Minimum optical phonon frequency of P (single layer) as a function of biaxial strain in its plane

This search finds the biaxial strain in its plane that brings the minimum optical phonon frequency of P (single layer) to 146.21 cm⁻¹, with a tolerance of 0.90 cm⁻¹. All runs were done with PBE in VASP. For this question, the choice is limited to -1.6, -0.8, 0, +0.8 and +1.6 %, since those are the only settings at which runs are possible.

Run 1 is at 0 % and yields 138.76 cm⁻¹.

Since the value is too low and one run says nothing about direction, we add a run at +0.8 %, which yields 143.02 cm⁻¹.

A straight line through the last two runs reaches the target at about +1.40 %. The nearest available setting is +1.6 %, which gives 146.51 cm⁻¹.

This falls inside the tolerance, so no further runs are needed. In total the search took three runs.